### Tuning the maximum atomic spin moment of MnCoNi2 (Pmmm) by strain along [001] under uniaxial stress

Target: a maximum atomic spin moment of 2.922 μB for MnCoNi2 (Pmmm), within 0.006 μB. Setting: strain along [001] under uniaxial stress. Method: PBE in GPAW. Calculations are available only at -4.5, -3, -1.5 and 0 %.

We start at -4.5 %. This gives 2.875 μB. The search began at an end of the available settings. That result falls short of the target. The next candidate is -1.5 %, on the only side left. It yields 2.955 μB.

A straight line through the last two points meets the target near -2.7 %. We take -3 %, the nearest setting, which gives 2.918 μB. The result lies within the tolerance. The search ends after three runs.